For Hg2O (Pn-3m) I looked for the pressure that gives a lattice parameter a of 5.159 Å, accepting a deviation of up to 0.003 Å. The calculations were done with r2SCAN in VASP 6.6.1. Only the following settings can be run: 0, 0.5, 1, 1.5 and 2 GPa.

At 0 GPa the result is 5.192 Å. Status: the value is too high. From physics, pressure usually shortens the lattice parameters. I therefore ran 0.5 GPa next, which returned 5.175 Å. A straight line through the last two runs reaches the target at about 0.97 GPa. The nearest available setting is 1 GPa, which gives 5.160 Å. That meets the target within tolerance. I ended the search after three runs.